I ask at which pressure the volume per atom of TaNbMo2S8 (P-6m2) reaches 17.10 Å³, within 0.05 Å³, and answer it with LDA calculations in VASP. Calculations can be done at 0, 1, 2 and 4 GPa and at no other settings.

The first run, at 1 GPa, gives 17.38 Å³. Because pressure lowers the volume per atom, a value that is too high tells me which side to search. I choose 4 GPa and obtain 16.65 Å³.

Drawing a straight line through the two latest results, I expect the target at roughly 2.2 GPa. The nearest setting I can use is 2 GPa. It gives 17.11 Å³. The result falls inside the tolerance, and I stop the search at this point.